Calculations with PBEsol in VASP are used to search 12 films with (11-20) faces. The target is a surface energy of 0.71 J/m², with a tolerance of 0.10 J/m². One candidate is calculated at a time.

Earlier calculations give the mean nearest-neighbour distance for every candidate. The following table lists them.

```
candidate           crystal structure   film  mean nearest-neighbour distance (Å)
Mg3TeSeS(11-20)                  P3m1  8.5 Å                               2.4990
TaNbN2(11-20)                   P-6m2  7.4 Å                               2.0922
NiSnSb2(11-20)                    R3m  6.3 Å                               2.5860
Mg3HgTe3S(11-20)                 P3m1  4.5 Å                               2.5964
V2SiC(11-20)                     R-3m  5.7 Å                               2.0852
Ga4CdSb4S(11-20)                  R3m  4.3 Å                               2.5185
AlNi(11-20)                      R-3m  6.8 Å                               2.4308
AlAgAu(11-20)                     R3m  4.4 Å                               2.5500
HfTiN2(11-20)                   P-6m2  6.1 Å                               2.0311
Al2Ga2InSb5(11-20)                R3m  6.6 Å                               2.6737
VN(11-20)                    wurtzite  8.9 Å                               1.8473
CoRuSi2Sb2(11-20)                 R3m  6.2 Å                               2.3908
```

For films with (11-20) faces, earlier results indicate that the mean nearest-neighbour distance and the surface energy tend to move in opposite directions. This informs which candidate to try.

We begin with TaNbN2(11-20). The result is 2.90 J/m². The value is too high. A larger mean nearest-neighbour distance is called for, so Al2Ga2InSb5(11-20) comes next (2.6737 Å). The result is 0.57 J/m². A linear estimate from the last two results points to a mean nearest-neighbour distance near 2.6388 Å. The closest candidate left is Mg3HgTe3S(11-20), with 2.5964 Å. Its value is 0.26 J/m². The result for Mg3HgTe3S(11-20) moved away from the target, against the rule of thumb. The mean nearest-neighbour distance is not all that counts. The search continues. Since the value is too low, a candidate with a smaller mean nearest-neighbour distance is chosen next. This is Mg3TeSeS(11-20), whose mean nearest-neighbour distance is 2.4990 Å, and its result is 0.41 J/m². On a linear estimate, the target corresponds to a mean nearest-neighbour distance of about 2.3042 Å. The nearest remaining candidate is CoRuSi2Sb2(11-20), with a mean nearest-neighbour distance of 2.3908 Å. It yields 0.73 J/m². This crystal meets the requirement, and the search ends.